Search for the pressure that gives Th2BiN2 (I4/mmm) the wanted mean nearest-neighbour distance

For Th2BiN2 (I4/mmm), the pressure was sought at which the calculated mean nearest-neighbour distance equals 2.559 Å within 0.002 Å. All runs used PBEsol in the unnamed code. At 0, 1, 2 and 4 GPa, and at no other setting, runs could be performed.

Starting at 0 GPa, the calculation yields 2.591 Å. The value obtained so far is too high. Since pressure usually brings the atoms closer together, the next run uses 2 GPa, which gives 2.575 Å. From a straight line through the two most recent results, the target should be met at roughly 4.0 GPa. At 4 GPa, the nearest available setting, the result is 2.560 Å. With this value inside the tolerance, the search is complete.

In the table that follows, each run mentioned above appears in the order in which it was performed.

| pressure (GPa) | mean nearest-neighbour distance (Å) |
|---|---|
| 0 | 2.591 |
| 2 | 2.575 |
| 4 | 2.560 |